Out of 11 crystals that contain silicon, which one has an effective electron mass of 0.550 mₑ, within 0.010 mₑ? We calculate effective electron mass one candidate at a time with HSE06 in VASP 6.6.1. Let's start from what we have: the minimum direct gap of every candidate, known from earlier calculations.

| candidate | structure | minimum direct gap (eV) |
|---|---|---|
| Cd4SiGeO8 | P2/m | 2.432 |
| Hf3Si3N8 | C2 | 2.964 |
| BaSiO3 | cubic perovskite | 3.308 |
| Ag2HgSiTe3Se | Cm | 0.871 |
| SiSnPb2O8 | Immm | 1.680 |
| MgSiO3 | Cmcm | 7.100 |
| SiO2 | P4_12_12 | 7.422 |
| CdSiP2 | I-42d | 2.036 |
| CaSi2O5 | C2/c | 7.171 |
| CaSiO3 | cubic perovskite | 6.913 |
| Si3Sn3N8 | Pm | 3.054 |

So to pick the next candidate, we lean on what earlier results show for crystals that contain silicon: those with a larger minimum direct gap mostly have a larger effective electron mass.

We start with Ag2HgSiTe3Se, and its effective electron mass comes out at 0.113 mₑ.

This is too low. A crystal with a larger minimum direct gap is next. This is SiO2, with a minimum direct gap of 7.422 eV. It gives 0.553 mₑ.

This one meets the target of 0.550 mₑ within the tolerance, which makes it the crystal we were after.